Thickness of a film with (11-20) faces needed for a given minimum direct gap in MgCdTe2 (P3m1)

For MgCdTe2 (P3m1), the aim is to locate the thickness of a film with (11-20) faces at which the minimum direct gap equals 2.198 eV within 0.040 eV. The runs below were done with LDA in SIESTA 5.4.2. Calculations for this entry are available only at 4.6, 6.9, 9.1 and 11.4 Å.

At 4.6 Å, the starting point, the calculation yields 2.781 eV. Too high at the extreme setting, so the next run moves inward. At 6.9 Å the result is 2.292 eV.

That moved toward the target without reaching it. Going further, to 9.1 Å, gives 2.173 eV. With this the result falls inside the tolerance, so no further runs are needed.